**Strain along [001] under uniaxial stress as a control on the uniaxial stress of Si3Ge3Sn4 (Imm2)**

This section traces a search for the strain along [001] under uniaxial stress at which the uniaxial stress of Si3Ge3Sn4 (Imm2) equals −0.39 GPa, within 0.08 GPa, based on PET-OMAD-S calculations performed in UPET 0.3.1. Calculations are available only at the following settings: -1.5, -0.75, +0.75 and +1.5 %.

We begin at −1.5 %, where the calculation yields −0.79 GPa.

The current value is too low, and the physics offers a clear guide here: more stretching needs more tensile stress. Following this, the search turns to −0.75 %, where the value is −0.43 GPa.

The value falls within the tolerance, and the search stops here, having used two runs.